Density of CdHgSeS (R3m) as a function of biaxial strain in the (0001) plane

We search for the biaxial strain in the (0001) plane that brings the density of CdHgSeS (R3m) to 7.095 g/cm³. The tolerance is 0.020 g/cm³. All runs use Stillinger-Weber in LAMMPS. Runs are possible only at -4.5, -3, -1.5 and 0 %.

We start at 0 %. The result is 6.677 g/cm³. So far the result is too low. Since stretching a crystal usually lowers its density, the next run uses -3 %. The result is 6.942 g/cm³.

The last two runs, joined by a straight line, hit the target near -4.7 %. The closest available setting is -4.5 %, which gives 7.084 g/cm³. This is close enough to the target of 7.095 g/cm³. The search is complete.